What biaxial strain in the (001) plane gives FePt (P4/mmm) the maximum atomic spin moment we want?

The question here is which biaxial strain in the (001) plane brings the maximum atomic spin moment of FePt (P4/mmm) to 2.900 μB, within 0.006 μB. We answer it with PBEsol calculations in FLEUR. Results can be obtained for -0.8, 0, +0.8 and +1.6 % and nothing in between.

The first run, at +1.6 %, gives 2.913 μB. The opening run sat at one end of the range of settings, and its value was too high. With only one direction left to explore, we move to 0 %, which produces 2.855 μB. The results at 0 % and +1.6 % fall on either side of the target, so we try +0.8 %, between the two. It gives 2.885 μB. The search ends without a match. Settings +0.8 % and +1.6 % sit next to each other and bracket the target of 2.900 μB, but both results miss it by more than the tolerance. Of the two, +1.6 % comes closer, with 2.913 μB. Drawing a straight line between them puts the target at roughly +1.23 %.